## Minimum direct gap of MgZnSi2N4 (P2_1) as a function of strain along [001] under uniaxial stress

We determine, with PBE calculations in VASP, the strain along [001] under uniaxial stress that brings the minimum direct gap of MgZnSi2N4 (P2_1) to 3.777 eV within 0.005 eV. The available settings are limited to -4.5, -3, -1.5 and 0 %.

At -3 %, the first run yields 3.830 eV. This exceeds the target. A second run at -1.5 % is needed to find the direction, and it gives 3.866 eV.

A linear estimate from the last two runs places the target near -5.2 %. The closest setting that can be run is -4.5 %, and it gives 3.776 eV. With this result inside the tolerance, the search is complete after three runs.

The complete sequence of runs described above is given in the following table.

```
strain (%)  minimum direct gap (eV)
-3                            3.830
-1.5                          3.866
-4.5                          3.776
```